To find the biaxial strain in the (11-20) plane at which WN (WC type) attains a mean nearest-neighbour distance of 2.1661 Å, within 0.0010 Å, we performed a series of SCAN calculations with VASP. Since runs are possible only at -1.5, -1, -0.5 and 0 %, the answer is restricted to these values.

The first calculation, at -0.5 %, gives 2.1738 Å. It is known that stretching a crystal usually moves its atoms apart. As the current result was too high, this pointed to -1.5 % as the next setting, and the run there gave 2.1573 Å. From a linear estimate through the previous two runs, the target should lie at about -0.97 %. The closest setting that can be used is -1 %, and it gives 2.1654 Å. The result is thus within the tolerance, and the search concluded after three runs in total.